## Looking through crystals of space group Cm for a given effective hole mass

The question is which of 14 crystals of space group Cm reaches an effective hole mass of 2.600 mₑ within 0.080 mₑ. Each candidate gets its own PBEsol calculation in CP2K. Before these calculations I relaxed the structures with PBE.

The band gap of each candidate is known from earlier calculations:

| candidate | band gap (eV) |
|---|---|
| K4Na2Al2AsP3 | 1.252 |
| Zn2HgPbTe4 | 0.830 |
| Y2Sc3GaN6 | 0.361 |
| Si13Ge3 | 0.576 |
| K4Na2Al2As3P | 1.029 |
| RbNaAu6S4 | 0.961 |
| Al3InSb2P2 | 0.717 |
| RbAgAu6S4 | 0.921 |
| MgZn2HgTe4 | 0.373 |
| Al4SbAs3 | 0.911 |
| AlInSbP | 0.373 |
| HfZnO3 | 2.424 |
| AlGa4P5 | 1.555 |
| Al3In3As2P4 | 1.072 |

In earlier results for crystals of space group Cm, the band gap and the effective hole mass mostly rise together, with a larger band gap usually meaning a larger effective hole mass. This guides my choice.

Starting with Zn2HgPbTe4, I obtain an effective hole mass of 0.246 mₑ. That is too low, so I take a crystal with a larger band gap: AlGa4P5, with 1.555 eV. It gives 0.215 mₑ. Against the rule of thumb, AlGa4P5 takes the value further from the target. So the band gap is not the only factor, and the search continues. To bring the value up I go to a larger band gap: HfZnO3 at 2.424 eV gives 2.555 mₑ. The result for HfZnO3 is 2.555 mₑ, which meets the target. In total I made three runs.